## Screening crystals that contain scandium for a target mean nearest-neighbour distance

The aim is to find, among 15 crystals that contain scandium, a crystal whose mean nearest-neighbour distance is within 0.030 Å of 2.258 Å. Each candidate is calculated in turn with PET-MAD-S 1.6 in UPET. The mean atomic mass of each candidate is already known:

```
candidate     structure  mean atomic mass (u)
YSc2In2N5          R-3m                    48
ScGaN2            P-4m2                    36
Y2ScZn8In          Pmm2                    72
Sc4Al3N7           R-3m                    26
YSc4InN6           P2/m                    39
ScBSe3            I-4m2                    59
ScAl2Ga3As6        P31m                    63
ScAlIn4As4N2       P3m1                    72
ScTaC2         P6_3/mmc                    62
Sc2AlIn3N6         Pmm2                    45
ScIn3N4              Cm                    56
Sc3BN4               Pm                    25
La4LuSc3O12         P-1                    53
Sc3InB2N6            C2                    30
Ba2YScSe5        Cmc2_1                    89
```

Earlier results for crystals that contain scandium show that those with a higher mean atomic mass mostly have a larger mean nearest-neighbour distance, which guides the choice. Sc3BN4 comes first and gives 1.819 Å. Too low. The next candidate has a higher mean atomic mass: La4LuSc3O12, at 53 u, gives 2.161 Å. A straight line through the last two results puts the target at a mean atomic mass of about 61 u. Of those left, ScTaC2 (62 u) comes nearest and gives 2.250 Å. The search therefore ends here, with this crystal as the one sought.